We search 14 crystals that contain magnesium for a Young's modulus of 83 GPa, with a tolerance of 8 GPa. Candidates are calculated one by one using MACE-MPA-0 in MACE 0.3.16.

Earlier calculations give the mean nearest-neighbour distance for every candidate. These values are collected in the following table.

| candidate | mean nearest-neighbour distance (Å) |
|---|---|
| BaCaMg2O4 (P4/mmm) | 2.1967 |
| MgRuO3 (R3c) | 2.0048 |
| Mg3Se2S (I-4m2) | 2.5443 |
| Mg2SiGeAs4 (I-4) | 2.4578 |
| CaMg3Se4 (Cm) | 2.6247 |
| MgCo6Si6 (P6/mmm) | 2.3582 |
| Mg4PbBi2P2 (P4/mmm) | 2.7215 |
| MgScAu6 (P-6m2) | 2.9335 |
| Mg2NbO4 (Imma) | 2.0177 |
| MgAs2O6 (P4_2/mnm) | 1.8842 |
| Mg5ZnSe6 (C2/m) | 2.7296 |
| Mg2Cd2SiGeO8 (Imm2) | 1.8675 |
| LaMg2SbO6 (R-3) | 2.0693 |
| Mg2PCl (R3m) | 2.4571 |

Earlier results for crystals that contain magnesium suggest a rule. Those with a larger mean nearest-neighbour distance mostly show a lower Young's modulus, and this steers the choice. Starting with MgCo6Si6, we get 234 GPa. Since the value is above the target, the next choice is MgScAu6, whose mean nearest-neighbour distance is larger at 2.9335 Å. The result is 83 GPa. With this result the target of 83 GPa is met, and the search among the crystals is complete.